Calculations with PBEsol, performed in Quantum ESPRESSO, are used to locate the strain along [001] under uniaxial stress at which LiI (rock salt) has a uniaxial stress of −0.809 GPa, within 0.080 GPa. Calculations are available only at the following settings: -2, -1, +1 and +2 %.

At +1 %, the starting point, the calculation returns 0.358 GPa. It is well established that more stretching needs more tensile stress. As the current result was too high, the setting −2 % was the sensible next choice, and it returned −0.851 GPa. With this result inside the tolerance, the search is complete after two runs.